Here we search for the pressure that brings the volume per atom of Li2MoGeO6 (R-3) to 9.26 Å³, to within 0.02 Å³. Each trial is a calculation with r2SCAN in VASP 6.6.1. Only 0, 2, 4, 6 and 8 GPa are available as settings for the runs, and any answer must be chosen from among them.

At 8 GPa, the starting point of the search, the result is 9.06 Å³.

With a value that is too low, we can use what physics tells us to pick the next setting. In this case pressure lowers the volume per atom, which points toward 4 GPa, and that setting gives 9.26 Å³. This is close enough to 9.26 Å³ to count as a match, so no further runs are needed. In total we made two runs.